Matching a wanted electron affinity within films with (110) faces

This search looks for a crystal with an electron affinity of 2.366 eV, within 0.100 eV, among 13 films with (110) faces. Each candidate in turn gets an r2SCAN calculation in VASP. From earlier calculations, the band gap of every candidate is already known:

```
candidate      crystal structure             film  band gap (eV)
AlN(110)               rock salt           21.5 Å           1.66
InAgSe2(110)               I-42d           12.9 Å           1.16
Na3BrCl2(110)             I4/mmm            5.7 Å           5.65
GaAs(110)            zinc blende           14.3 Å           1.05
SrF2(110)               fluorite            4.1 Å           6.63
SiGe2Sn(110)               I-42d  6.3 Å, H-capped           1.61
PbO2(110)                 rutile           14.1 Å           0.21
SnC(110)             zinc blende  7.2 Å, H-capped           2.41
Na2PtH6(110)               Fm-3m            7.7 Å           4.17
MgTe(110)            zinc blende            9.2 Å           3.22
LiMgAs(110)         half-Heusler            4.4 Å           2.04
MgZnO2(110)               P4/mmm            8.5 Å           1.86
ScNiSb(110)         half-Heusler           12.8 Å           0.20
```

For films with (110) faces, earlier results indicate that the band gap and the electron affinity mostly move in opposite directions. The search therefore picks candidates by their band gap. The first candidate is Na3BrCl2(110), with an electron affinity of 1.356 eV. To bring the result up toward the target, we choose a smaller band gap: Na2PtH6(110) with 4.17 eV, giving 2.314 eV. With this result, the crystal matches the target, and the search finishes.